## Data for TiCoGe (P-62m): density against biaxial strain in the (10-10) plane

The biaxial strain in the (10-10) plane at which the density of TiCoGe (P-62m) comes to 7.54 g/cm³, within 0.01 g/cm³, is sought. Calculations were performed with PBEsol in Quantum ESPRESSO. No settings other than -1, -0.5, 0, +0.5 and +1 % were considered in the calculations.

The search is started at 0 %, where 7.50 g/cm³ is obtained. The next run used -1 %, which gave 7.58 g/cm³. This setting was chosen on the side indicated by physics, since stretching a crystal usually lowers its density and the preceding value was too low. A linear estimate through the last two results gives about -0.50 %. The closest available setting, -0.5 %, is used next and yields 7.54 g/cm³. This value lies within the tolerance, so the search was concluded after three runs.